To locate the biaxial strain in the (110) plane that brings the density of EuTiO3 (cubic perovskite) to 7.15 g/cm³ (tolerance 0.02 g/cm³), we carried out a series of PBEsol calculations with VASP. Calculations are available only at the following settings: -2.4, -1.2, 0, +1.2 and +2.4 %.

The first run, at 0 %, gives 7.05 g/cm³.

It is known that stretching a crystal usually lowers its density. As the value so far was too low, the search moved to -1.2 %, where the result was 7.16 g/cm³.

With the target of 7.15 g/cm³ reproduced within the tolerance, the search is complete.

Interpolated between the runs, exactly 7.15 g/cm³ would be attained at roughly -1.09 %.